The question addressed here is which of 14 films with (110) faces has an electron affinity of 5.53 eV, within 0.10 eV. The electron affinity is calculated for one candidate at a time with LDA in Quantum ESPRESSO. The atomic positions and cell shapes were taken from earlier relaxations carried out with PBEsol.

For each candidate the band gap is known from prior calculations, as set out below.

```
candidate     crystal structure                    film  band gap (eV)
InP(110)            zinc blende                   4.2 Å           1.62
SiO2(110)                     –  12 Å, O at the surface           3.89
CsCl(110)             rock salt                   9.8 Å           4.18
NaSi2N3(110)             Cmc2_1                   4.8 Å           2.82
HgS(110)            zinc blende                  16.6 Å           0.15
NaHO(110)                P2_1/m                   9.4 Å           2.83
HfO2(110)              I4_1/amd                   7.0 Å           3.37
ZnS(110)                      –  10 Å, S at the surface           2.27
CuCl(110)           zinc blende                  11.2 Å           1.48
MgZnO2(110)              P4/mmm                  10.6 Å           1.30
Zn5S3O2(110)                  –  10 Å, O at the surface           1.12
ScAlN2(110)              P4/mmm                   8.6 Å           1.27
PbTe(110)             rock salt                   9.1 Å           0.77
BN(110)                       –   8 Å, B at the surface           2.34
```

The choice of candidates rests on earlier findings for films with (110) faces, according to which their band gaps and electron affinities mostly vary in opposite directions.

The first calculation concerns ScAlN2(110) and yields an electron affinity of 2.67 eV. Since the value falls short of the target, the search turns to a crystal with a smaller band gap, namely PbTe(110) (0.77 eV). The result is 4.17 eV. A linear estimate based on the last two calculations gives a band gap of approximately 0.32 eV. The search continues with HgS(110), whose band gap of 0.15 eV is the nearest available, and obtains 5.56 eV. With this value the search is complete, as this crystal meets the requirement.